Problem: which of the 15 crystals that contain magnesium has a band gap of 3.984 eV, to within 0.200 eV? The band gap is calculated with LDA in CP2K, one candidate at a time. For reference, earlier calculations provide the mean nearest-neighbour distance of every candidate:

| candidate | mean nearest-neighbour distance (Å) |
|---|---|
| MgSnO3 (R32) | 2.0227 |
| K2MgZnF6 (Fm-3m) | 2.1357 |
| MgGa5 (P-6m2) | 2.7698 |
| MgZnTe2 (R3m) | 2.6534 |
| MgZnCu2O4 (Pmmm) | 2.0815 |
| MgZrO3 (P4mm) | 2.0070 |
| MgCdSeS (P3m1) | 2.5233 |
| MgSnB2O6 (R-3) | 1.5150 |
| MgCuPBr (R3m) | 2.4384 |
| Mg5TeS4 (R-3m) | 2.6407 |
| MgHgS2 (P3m1) | 2.4716 |
| MgZnO2 (R-3m) | 2.1009 |
| Mg3Zn2O5 (Immm) | 2.0961 |
| Mg3Zn2CdO6 (Cm) | 1.9726 |
| MgCuPCl (R3m) | 2.3617 |

Earlier results suggest that, for crystals that contain magnesium, a larger mean nearest-neighbour distance usually comes with a smaller band gap, so we choose accordingly.

1. We begin with MgCuPCl, which gives 0.000 eV.
2. Since the value falls short of the target, we choose a smaller mean nearest-neighbour distance: MgSnB2O6 (1.5150 Å), which gives 4.091 eV.

This crystal therefore meets the requirement, which ends the search.